Screening of crystals of space group P2_1 that contain oxygen for a set band gap

PBE calculations in GPAW are run one candidate at a time to find which of 9 crystals of space group P2_1 that contain oxygen has a band gap of 3.122 eV, within 0.200 eV. Before these calculations, all structures were relaxed with PBEsol.

Known values of mean atomic mass for all candidates are as follows.

| candidate | mean atomic mass (u) |
|---|---|
| ZrTiO4 | 34 |
| SiGeAs2O | 53 |
| LuNbO4 | 55 |
| Li2H2SO5 | 13 |
| HfVO4 | 49 |
| Mg2AlInP2O10 | 26 |
| ZrMoO4 | 42 |
| WTeO6 | 51 |
| SiCO4 | 17 |

Among crystals of space group P2_1 that contain oxygen, a higher mean atomic mass has mostly gone with a smaller band gap in earlier results. The search uses this as a guide.

1. For the first candidate, ZrMoO4, the result is 0.000 eV.
2. SiCO4 follows, as its mean atomic mass of 17 u is lower and the last result was too low. The result is 6.402 eV.
3. Since the result is too high, ZrTiO4 is chosen for its higher mean atomic mass (34 u). It gives 2.623 eV.
4. Since the result is too low, Mg2AlInP2O10 is chosen for its lower mean atomic mass (26 u). It gives 3.842 eV.

After four runs, no crystal matching the target of 3.122 eV was found. The results and the search rule place the required mean atomic mass between 26 u and 34 u. No remaining candidate lies in this interval. Closest so far: ZrTiO4, with 2.623 eV.